Matching a target maximum zone-centre phonon frequency without LO shift among crystals of space group C222

The question is which of the 11 crystals of space group C222 reaches a maximum zone-centre phonon frequency without LO shift of 200.87 cm⁻¹ within 20.00 cm⁻¹. Each candidate gets its own calculation with MACE-MPA-0 in MACE 0.3.16. For all candidates the mean atomic mass is known in advance.

| candidate | mean atomic mass (u) |
|---|---|
| Hf2WMoSi8 | 71.8 |
| HfVGe2O8 | 41.9 |
| Zr2WMoSi8 | 57.2 |
| In8AgAu | 122.3 |
| Hf2CoNi3Si4 | 70.4 |
| Ta4W4SiCN4 | 111.1 |
| ZrHf2TiSe8 | 94.0 |
| Ta2VSi6 | 64.6 |
| Hf2TiVO8 | 48.6 |
| ZrGe2O6 | 36.9 |
| Al8CuPtIr2 | 71.6 |

Among crystals of space group C222, those with a higher mean atomic mass mostly have a lower maximum zone-centre phonon frequency without LO shift. Earlier results show this. The search uses it.

The search starts with Ta2VSi6, whose maximum zone-centre phonon frequency without LO shift is 409.25 cm⁻¹. The result lies above the target. Next is ZrHf2TiSe8, with a higher mean atomic mass of 94.0 u. It gives 201.96 cm⁻¹. This crystal is the one sought. No further candidates need checking.